We search 9 films with (001) faces that contain boron for a net spin moment per atom of 0.79 μB, within 0.03 μB. Candidates are calculated one by one with PBEsol in GPAW. The density of states near the Fermi level of every candidate is known from earlier calculations. The table lists them.

| candidate | crystal structure | film | DOS within 0.2 eV of the Fermi level (states/eV per atom) |
|---|---|---|---|
| Ta2FeNiB4(001) | – | 8 Å, Fe at the surface | 0.48 |
| FeB4(001) | Pnnm | 9.0 Å | 0.26 |
| FeB(001) | – | 8 Å, Fe at the surface | 0.66 |
| MnFe3B4(001) | – | 8 Å, Mn at the surface | 0.64 |
| Fe3NiB4(001) | – | 8 Å, Ni at the surface | 0.68 |
| FeCoMoB4(001) | – | 12 Å, Fe at the surface | 0.35 |
| MnB(001) | Pnma | 6.1 Å | 0.77 |
| Fe2MoB4(001) | Immm | 12.5 Å | 0.51 |
| CrB(001) | Cmcm | 8.7 Å | 0.76 |

For films with (001) faces that contain boron, earlier results show that a higher density of states near the Fermi level mostly goes with a larger net spin moment per atom. This guides the choice.

The first candidate is FeB4(001). Its net spin moment per atom comes out as 0.06 μB.

The value is too low. Next comes FeB(001), whose density of states near the Fermi level is higher, at 0.66 states/eV per atom. It gives 0.80 μB.

The target was 0.79 μB, and this crystal meets it. We stop after two runs.